For 14 crystals of three elements, a longitudinal speed of sound of 6.488 km/s is sought, within 0.100 km/s. One candidate at a time is calculated, using optB88-vdW in VASP. For each candidate, the mean atomic mass is known in advance. The values are as follows.

| candidate | structure | mean atomic mass (u) |
|---|---|---|
| AlRu2Mo | Heusler | 81.27 |
| Sr3PbO | Pm-3m | 97.21 |
| SrTiO3 | cubic perovskite | 36.70 |
| Al2CoPt | Heusler | 76.99 |
| TiPtSi | half-Heusler | 90.34 |
| NbNiSi | half-Heusler | 59.89 |
| Mg2AuAs | Heusler | 80.13 |
| TaNiSi | half-Heusler | 89.24 |
| CuPd2Sn | P4/mmm | 98.77 |
| GeCO4 | I-4 | 24.77 |
| Ca3PbO | Pm-3m | 68.69 |
| BaZrO3 | cubic perovskite | 55.31 |
| GaBP2 | P-4m2 | 35.62 |
| TaAlRu2 | Heusler | 102.52 |

The choice is guided by earlier results for crystals of three elements. In these, a higher mean atomic mass mostly went with a lower longitudinal speed of sound.

The search begins with Ca3PbO. It gives 4.878 km/s. The result is too low. A lower mean atomic mass is therefore sought. SrTiO3 is chosen (36.70 u), and it gives 8.122 km/s. A linear estimate points to a mean atomic mass of about 52.81 u. Among the remaining crystals, BaZrO3 is closest (55.31 u). For it, 6.861 km/s is found. From a straight line through the last two results, about 60.81 u is expected for the mean atomic mass. NbNiSi is nearest among those left, with 59.89 u. It gives 6.356 km/s. The search ends without a match. From the results so far and the search rule, the wanted crystal should have a mean atomic mass between 55.31 u and 59.89 u. No untried candidate falls in this range. The closest result was obtained for NbNiSi, at 6.356 km/s.